My goal was a volume per atom of 14.88 Å³ for Si2SnO6 (C2), within 0.10 Å³, by adjusting the pressure. I did the calculations in UPET at the PET-OMat-S level. Runs are possible only at 0, 1.5, 3 and 6 GPa.

My first run, at 3 GPa, gave 13.61 Å³.

The last result was too low, and since pressure lowers the volume per atom, 0 GPa was the sensible next setting. That run gave 14.89 Å³.

This meets the target of 14.88 Å³ within the tolerance, and I ended the search after two runs.

Interpolating between the runs, exactly 14.88 Å³ would be reached at about 0.02 GPa.